The volume per atom of Ti (hcp) is to be brought to 17.297 Å³, within 0.040 Å³, by adjusting the biaxial strain in the (10-10) plane. Each run is a PET-MAD-S 1.6 calculation in UPET 0.3.1. Only the settings -2.4, -1.2, 0, +1.2 and +2.4 % may be used for the runs.

A first run at 0 % gives 17.438 Å³. It is known that stretching a crystal usually gives it more volume. With the current value too high, the appropriate next setting is therefore -1.2 %, giving 17.288 Å³.

The result meets the target within the tolerance, and the search stops here, after two runs. By interpolation between runs, the setting for exactly 17.297 Å³ is roughly -1.13 %.